Using MACE 0.3.16 and MACE-MPA-0, a series of runs was performed on Ba2TiSnO6 (Pmm2) to locate the biaxial strain in the (001) plane at which its density equals 6.31 g/cm³ within 0.01 g/cm³. Runs can be carried out at -1.5, -0.75, 0, +0.75 and +1.5 % and at no other settings.

At 0 %, the initial calculation yields 6.37 g/cm³.

So far the value is too high. It is known that stretching a crystal usually lowers its density. The search therefore continues with +0.75 %, and the result is 6.32 g/cm³.

As this lies within the tolerance around the target value, 6.31 g/cm³, the search stops here after two runs.